# Mean nearest-neighbour distance of LuAu (CsCl type) as a function of biaxial strain in the (001) plane

This section determines, by WC calculations in GPAW, the biaxial strain in the (001) plane for which the mean nearest-neighbour distance of LuAu (CsCl type) is 3.031 Å, within 0.001 Å. The admissible settings for a run are limited to 0, +1, +2 and +3 %.

The first run, at 0 %, gives 3.016 Å. At this stage the result was too low. It is known that stretching a crystal usually moves its atoms apart. Accordingly, the search moved to +2 %, where the calculated value was 3.031 Å. This satisfies the tolerance. In total the search comprised two runs.